### Sheets that contain oxygen: selection by ionisation energy

Which of 16 sheets that contain oxygen has an ionisation energy of 4.779 eV, within 0.200 eV? To answer this, the ionisation energy is calculated for one candidate at a time with PBE+D3(BJ) in CP2K.

Known from earlier calculations, the band gap of the candidates is as follows.

| candidate | form | band gap (eV) |
|---|---|---|
| Tl2O | parallel, Tl over O | 0.88 |
| LuBiS2O | 2 layers | 0.56 |
| H3OF | single layer | 7.84 |
| Hg6Si2O7 | single layer | 2.03 |
| IO3 | single layer | 1.68 |
| Bi2S2O | 2 layers | 0.68 |
| As2O3 | 3 layers | 3.46 |
| LiPH2O2 | single layer | 5.78 |
| NaBH4O4 | single layer | 5.14 |
| Li2TeO3 | 2 layers | 3.26 |
| LaIO | 2 layers | 3.77 |
| AlOF | 3 layers | 5.64 |
| SnO2 | single layer | 2.28 |
| MgSn2O3 | 2 layers | 0.49 |
| SI2O6 | single layer | 2.05 |
| LiIO4 | single layer | 2.03 |

Earlier results for sheets that contain oxygen show that those with a larger band gap mostly have a higher ionisation energy, and this guides the choice.

First in line is SnO2. Its calculated ionisation energy is 8.787 eV.

This is too high, so a crystal with a smaller band gap comes next: MgSn2O3, whose band gap is 0.49 eV. It gives 3.988 eV.

A straight line through the last two results places the target at a band gap of about 0.79 eV. Of the remaining candidates, Tl2O comes closest (0.88 eV), and it gives 4.756 eV.

Since its value falls within the tolerance, this crystal is the one sought.